We want to find the thickness of a film with (10-10) faces at which V2AlC (P6_3/mmc) has a mean nearest-neighbour distance of 2.163 Å, within 0.001 Å. The runs are done with PET-OMat-S, using UPET 0.3.1. We should keep in mind that runs can only be made at the following settings: 5, 7.6, 10.1 and 12.6 Å.

The first run, at 10.1 Å, gives 2.172 Å. The value is above the target. With a single point the direction is not yet known, so a second run follows at 7.6 Å. It gives 2.163 Å. With this the target of 2.163 Å is reached within the tolerance, and the search ends after two runs.